The search varies the biaxial strain in the (110) plane until the strain normal to the plane of NaMnAs (P4/nmm) matches -0.549 % within 0.100 %, using PBEsol in VASP 6.6.1. Runs are possible at -2.4, -1.2, +1.2 and +2.4 % only.

Starting at -1.2 %, the calculation gives 0.585 %. The current value is too high. It is known that a crystal that is stretched in a plane usually gets thinner across it. This points the search to +2.4 %, and the run there gives -1.043 %. A straight line through the last two runs reaches the target at about +1.3 %. The nearest available setting is +1.2 %, and it gives -0.537 %. The search stops at +1.2 %, which gives -0.537 % and so meets the target. It needed three runs.

The following table gives all runs in the order in which they were made.

```
strain (%)	normal strain (%)
-1.2	0.585
2.4	-1.043
1.2	-0.537
```